Here's a search for the strain along [001] under uniaxial stress at which Ba2ZrNbO6 (P4/mmm) has a mean nearest-neighbour distance of 2.2216 Å (tolerance 0.0020 Å). All runs are PBE, done in GPAW 26.7.0. The calculations can only be done at -4.5, -3, -1.5 and 0 %. Any answer has to come from that set.

I started at 0 % and got 2.2426 Å.

The current value is too high, and stretching a crystal usually moves its atoms apart. That makes −3 % the sensible next step. It gave 2.2224 Å.

The search ends at −3 %, with 2.2224 Å against 2.2216 Å, after two runs in total.